For BAs (zinc blende), the minimum direct gap is to be brought to 3.241 eV, within 0.020 eV, by varying the strain along [110] under uniaxial stress. Calculations with optB88-vdW in CP2K supply the values. Only the settings -2.25, -1.5, -0.75 and 0 % can be computed.

At 0 %, the starting point, the result is 3.357 eV. A value too high at the extreme setting leaves settings on one side only. Of these, -0.75 % comes next. Its result is 3.254 eV. The search ends here, after two runs. The result is within the tolerance.